Searching crystals that contain lanthanum for a chosen formation energy

Which of 13 crystals that contain lanthanum has a formation energy of -1.6319 eV/atom, within 0.1000 eV/atom? We calculate the formation energy with PBE in Quantum ESPRESSO, one candidate at a time. For each candidate we already have the volume per atom from previous calculations:

<table>
<tr><th>candidate</th><th>volume per atom (Å³)</th></tr>
<tr><td>LaLuAl2O6 (Pmma)</td><td>10.607</td></tr>
<tr><td>La2CdSn (Amm2)</td><td>32.318</td></tr>
<tr><td>La4SeS3 (Pm-3m)</td><td>26.228</td></tr>
<tr><td>KLaHfTiO6 (F-43m)</td><td>13.112</td></tr>
<tr><td>LaFeAsO (P4/nmm)</td><td>17.474</td></tr>
<tr><td>La2Te2BrCl (P2_1/c)</td><td>29.805</td></tr>
<tr><td>LaY3P4 (I4/mmm)</td><td>24.077</td></tr>
<tr><td>LaScO3 (cubic perovskite)</td><td>13.454</td></tr>
<tr><td>NaLaRu2O6 (P4/mmm)</td><td>12.188</td></tr>
<tr><td>LaAgTeO (P3m1)</td><td>26.399</td></tr>
<tr><td>LaLuO3 (P3m1)</td><td>14.639</td></tr>
<tr><td>La2LuAlO6 (Pm)</td><td>15.202</td></tr>
<tr><td>LaMg3 (Fm-3m)</td><td>26.476</td></tr>
</table>

Among crystals that contain lanthanum, earlier results suggest that the formation energy is mostly higher when the volume per atom is larger. The search makes use of this trend.

A first calculation for La2LuAlO6 gives -3.3134 eV/atom.

The value lies below the target. We therefore choose a crystal with a larger volume per atom, namely LaMg3 (26.476 Å³), which gives -0.1331 eV/atom.

Too high. The next choice is LaFeAsO, with a smaller volume per atom of 17.474 Å³, and it yields -1.7830 eV/atom.

Since the result is below the target, we look for a larger volume per atom. LaY3P4, at 24.077 Å³, gives -1.6184 eV/atom.

The search ends here, as this crystal matches what we were looking for.